Strain along [11-20] under uniaxial stress and the uniaxial stress of MgZnGe2O6 (R3)

The task is to find the strain along [11-20] under uniaxial stress that brings the uniaxial stress of MgZnGe2O6 (R3) to 5.997 GPa. A deviation of up to 0.700 GPa is accepted. We use PBEsol in VASP 6.6.1. The available settings are -2.4, -1.2, +1.2 and +2.4 %. No others can be used.

The first run, at +1.2 %, gives 3.251 GPa.

The current result is too low. Because more stretching needs more tensile stress, the search turned to +2.4 %, which gave 6.468 GPa. This is close enough to the target of 5.997 GPa. The search stops here.